Using WC in SIESTA, candidates from 10 crystals that contain indium are calculated in turn to find a band gap of 0.26 eV, within 0.06 eV. Relaxation was done separately, with PBEsol, ahead of these calculations. The mean atomic mass is already known for every candidate and is listed below.

```
candidate   structure  mean atomic mass (u)
MnInGe         P4/nmm                  80.8
GaIn2SbAs2       P3m1                  95.2
YScGaInN4        P2/m                  46.8
Al2In2S5O          C2                  46.0
AlGa2In3N6       P3m1                  49.6
AlInO3            R3c                  38.0
AlIn2N3          P3m1                  49.8
InPtSn           Pmmn                 142.9
GaInSb2           R3m                 107.0
ScAlInN3         P3m1                  38.1
```

Guide for the choice: in earlier results for crystals that contain indium, mean atomic mass and band gap mostly move in opposite directions, a higher mean atomic mass with a smaller band gap.

The search begins with AlGa2In3N6, whose band gap is 0.37 eV.

Since the value is too high, AlIn2N3 is tried next for its higher mean atomic mass of 49.8 u. It gives 0.28 eV.

That matches the target of 0.26 eV within the tolerance. Search done after two runs.